Target mean nearest-neighbour distance for AlB3N4 (P-6m2): search over pressure

This search targets a mean nearest-neighbour distance of 1.555 Å, within 0.001 Å, for AlB3N4 (P-6m2), varying the pressure. All runs use rev-vdW-DF2 in VASP. Runs can be performed at 0, 2, 4 and 6 GPa, and at no other setting.

A first calculation at 0 GPa gives 1.565 Å.

It is known that pressure usually brings the atoms closer together. As the value was too high, the search moved to 2 GPa, and the result was 1.561 Å.

The last step went in the right direction but not far enough. The next run, further on at 4 GPa, gives 1.558 Å.

A linear estimate based on the last two runs points to about 6.0 GPa, and the nearest available setting, 6 GPa, yields 1.555 Å.

The result agrees with the target of 1.555 Å within the tolerance, so no further runs were made.